**Setting the volume per atom of Zn3Cd5Se7S (R3m) through the biaxial strain in the (0001) plane**

For Zn3Cd5Se7S (R3m), a volume per atom of 25.75 Å³ is wanted, within 0.06 Å³. The biaxial strain in the (0001) plane that gives it is found from PET-OMat-S calculations in UPET 0.3.1. Runs are possible only at -3.6, -2.4, -1.2 and 0 %.

At 0 %, a first value of 27.03 Å³ is obtained. The present value is too high. The side to search is set by a known relation: stretching a crystal usually gives it more volume. Accordingly -2.4 % is used. It yields 26.20 Å³.

From a linear estimate, the target is expected near -3.7 %. So -3.6 % is used, as the closest setting. The result is 25.78 Å³. The run at -3.6 % gives 25.78 Å³. The target is met. The search took three runs.